The task is to find the strain along [001] under uniaxial stress that brings the uniaxial stress of SnSe (rock salt) to 1.75 GPa, within 0.20 GPa. Each run is an r2SCAN calculation in the unnamed plane-wave code. Runs are available only at -1.5, -0.75, +0.75 and +1.5 %.

The first run, at -0.75 %, gives -1.05 GPa. So far the value is too low. We know that more stretching needs more tensile stress. The search therefore moves to +1.5 %. The result is 1.81 GPa. This falls within the tolerance. No further runs are needed. An interpolation between runs places exactly 1.75 GPa at about +1.453 %.